### Screening crystals that contain indium by longitudinal speed of sound

Problem: which of 9 crystals that contain indium has a longitudinal speed of sound of 4.9 km/s, within 0.1 km/s? The longitudinal speed of sound is calculated with PBEsol in VASP 6.6.1, one candidate at a time. Earlier calculations give the following values of mean nearest-neighbour distance for the candidates.

```
candidate    structure  mean nearest-neighbour distance (Å)
In2Ag2Te3Se         C2                                2.669
In2CdSnP4        I-42m                                2.530
Ga2InN3           Immm                                2.114
AlGaIn2N4        P-42m                                1.980
Li2InPb        Heusler                                2.968
InAg2Au           P3m1                                2.878
AlIn3As4         P-43m                                2.537
InBP2              R3m                                2.118
In3NiPd           P3m1                                2.680
```

Guide for the choice: in earlier results for crystals that contain indium, the longitudinal speed of sound is mostly lower where the mean nearest-neighbour distance is larger.

1. First comes AlGaIn2N4. Its longitudinal speed of sound is 6.6 km/s.
2. Above the target: a larger mean nearest-neighbour distance is needed, and In2CdSnP4, at 2.530 Å, gives 4.7 km/s.
3. To bring the value up, InBP2 is taken next, since its mean nearest-neighbour distance is smaller (2.118 Å). The result is 5.7 km/s.

Result: no crystal found. From the results so far and the rule that guided the search, the wanted crystal should have a mean nearest-neighbour distance between 2.118 Å and 2.530 Å, yet none of the untried candidates falls in that range. The closest result was that of In2CdSnP4, with 4.7 km/s.